## Value of the biaxial strain in the (0001) plane for a chosen mean nearest-neighbour distance in MoN (NiAs type)

At which biaxial strain in the (0001) plane does the mean nearest-neighbour distance of MoN (NiAs type) reach 2.2107 Å, within 0.0020 Å? PBE calculations in Quantum ESPRESSO 7.5 answer this. Calculations are available only at the following settings: 0, +1.5, +3 and +4.5 %.

The first run, at 0 %, gives 2.1771 Å.
Because stretching a crystal usually moves its atoms apart and the value so far is too low, +3 % is the setting to try next. It gives 2.1994 Å.
A straight line through the two latest runs gives about +4.5 %. Rounded to the nearest setting, +4.5 %, the run yields 2.2115 Å.
The result meets the target of 2.2107 Å within the tolerance, so no further run is needed. The search took three runs.